**Finding the biaxial strain in the (0001) plane at which Pt6Si2Ge (P-6) reaches a wanted volume per atom**

I search for the biaxial strain in the (0001) plane at which the volume per atom of Pt6Si2Ge (P-6) comes to 14.71 Å³, accepting a deviation of 0.01 Å³. Each run is a PBEsol calculation in VASP 6.6.1. Only the following settings can be computed: -1.5, 0, +1.5 and +3 %.

I start at -1.5 %, which gives 14.54 Å³. 0 % is the next setting I try, because the value is too low and stretching a crystal usually gives it more volume. It yields 14.63 Å³. The straight line through the last two runs crosses the target at about +1.3 %. I therefore calculate at +1.5 %, the nearest setting, which yields 14.70 Å³. This is within the tolerance, so the search ends here after three runs.